NbN (WC type): adjusting strain along [0001] under uniaxial stress to reach a required uniaxial stress

The task is to find the strain along [0001] under uniaxial stress at which NbN (WC type) has a uniaxial stress of −3.487 GPa, to within 0.800 GPa. Calculations with r2SCAN, run in the unnamed code, are used for this. For this question, the available settings are -1, -0.5, +0.5 and +1 % only.

A first calculation at −1 % gives −7.794 GPa. The current value is too low, and more stretching needs more tensile stress. Accordingly, +0.5 % is chosen next. It gives 3.765 GPa. From a linear estimate based on the last two runs, the target should be reached at roughly −0.44 %. The nearest available setting is −0.5 %, so the next run is made there. It gives −3.851 GPa. The answer is therefore −0.5 %, which gives −3.851 GPa. The search required three runs.